Target: a refractive index at 193 nm of 2.363 (tolerance 0.010) for Rb2KNb3O9 (P3m1), adjusted through the pressure. Method: HSE06, VASP. Calculations are available only at 0, 3, 6 and 12 GPa.

Starting at 0 GPa, the calculation gives 2.524. A value that is too high at the very end of the range leaves only the settings on one side to be tried, and the search accordingly moved to 6 GPa, where the result was 2.402. Moving on in the same direction to 12 GPa gives 2.342. The results at the neighbouring settings 6 GPa and 12 GPa enclose the target of 2.363, and both miss it by more than the tolerance. The closest value, 2.342, belongs to 12 GPa. Linear interpolation places the target near 9.9 GPa.